**Finding the pressure that gives CaZn2As2 (P-3m1) a target basal-plane lattice thermal conductivity at 300 K**

This page tracks a search for the pressure that brings the basal-plane lattice thermal conductivity at 300 K of CaZn2As2 (P-3m1) to 6.37 W/(m K) within 0.10 W/(m K), with each run done in VASP 6.6.1 at the PBEsol level. The settings open to us are 0, 2, 4 and 6 GPa, and no runs are possible in between.

The search begins at 6 GPa, where the value is 7.80 W/(m K). Since the extreme setting we began with gave a value that was too high, the search could only proceed in one direction. Running 2 GPa next gave 6.33 W/(m K). With that, the result sits within the tolerance of the target, and the search closes after two runs. An interpolation between the runs places the exact value of 6.37 W/(m K) at about 2.11 GPa.